Selection among crystals of space group P1 by minimum direct gap

The aim is to find, among 15 crystals of space group P1, a crystal whose minimum direct gap equals 2.027 eV to within 0.200 eV. Candidates are evaluated successively by PBEsol calculations with the unnamed code.

Previously calculated values of the formation energy are available for all candidates and are reported in the table that follows.

| candidate | formation energy (eV/atom) |
|---|---|
| ZnBe2Cd3Se6 | -0.627 |
| Zn2HgS3 | -0.472 |
| Li2H6SeSO10 | -1.299 |
| TaNbS5 | -0.759 |
| LaYSiGeO7 | -2.950 |
| Si3GeAs4SeO | -0.313 |
| ZnGa2CdCu2S6 | -0.634 |
| Si3GeO8 | -2.514 |
| Ge3Se4O2 | -0.588 |
| TaNbO5 | -2.755 |
| ScAlGa4In2S12 | -0.797 |
| ZrHf2Si3N8 | -1.223 |
| Al2GaInSbP3 | -0.311 |
| ScAlGa4In2O12 | -2.107 |
| Al2GaInSbAs3 | -0.260 |

Among crystals of space group P1, previous calculations indicate that a higher formation energy generally accompanies a smaller minimum direct gap, and the selection is made accordingly.

The initial candidate, TaNbO5, returns a minimum direct gap of 2.799 eV.

This result is too high, so a crystal with a higher formation energy is chosen next: ScAlGa4In2O12, with a formation energy of -2.107 eV/atom. It gives 2.157 eV.

This identifies the crystal sought, and no further candidates need to be examined.